Dependence of the effective hole mass of ZrGePb2N4 (Cm) on the pressure

For ZrGePb2N4 (Cm), the pressure is varied until the calculated effective hole mass equals 0.718 mₑ within 0.010 mₑ. All runs use PBEsol in Quantum ESPRESSO 7.5. Calculations are available only at the settings 0, 5, 10, 15 and 20 GPa.

Starting at 0 GPa, the calculation produces 0.804 mₑ. First run: extreme setting, value too high. Only the settings on one side remain, so 5 GPa comes next. Result: 0.717 mₑ. The target is met at 5 GPa, where the calculation gives 0.717 mₑ. This took two runs.